# A crystal of required minimum direct gap, sought among crystals that contain aluminium

This entry seeks a crystal with a minimum direct gap of 1.32 eV, within 0.10 eV, among 12 crystals that contain aluminium. Each candidate is calculated in turn with r2SCAN, using the unnamed code. For each candidate, the volume per atom has already been calculated. The values are as follows.

```
candidate	structure	volume per atom (Å³)
AlInO3	R32	10.54
LiAlTe2	I-42d	30.17
Al2In2BiP3	Amm2	25.64
Al3BAsP3	Pmm2	18.74
AlIn5As2P4	P3m1	26.05
Al2InAs2P	I-4m2	23.73
Al3GaInSb5	R3m	30.44
YAlSi2O7	C2	10.92
Al3Ga2InAs6	Pm	23.70
Al3SbAs2	Pm	24.94
ScAl2N3	P6_3mc	11.69
ScAl2BiO6	R32	10.14
```

The choice is guided by earlier results for crystals that contain aluminium, in which a larger volume per atom is mostly accompanied by a smaller minimum direct gap.

1. The search begins with YAlSi2O7, which gives 5.67 eV.
2. The result exceeds the target. The next candidate is therefore Al3GaInSb5, whose volume per atom is larger at 30.44 Å³, and it yields 0.47 eV.
3. Drawing a straight line through the two latest results gives a volume per atom of roughly 27.25 Å³. AlIn5As2P4, with 26.05 Å³, is nearest among those remaining and returns 0.49 eV.
4. The value lies below the target, so Al3Ga2InAs6, whose volume per atom of 23.70 Å³ is smaller, is calculated next, giving 1.36 eV.

This crystal meets the target within the tolerance and is the one sought, found after four runs.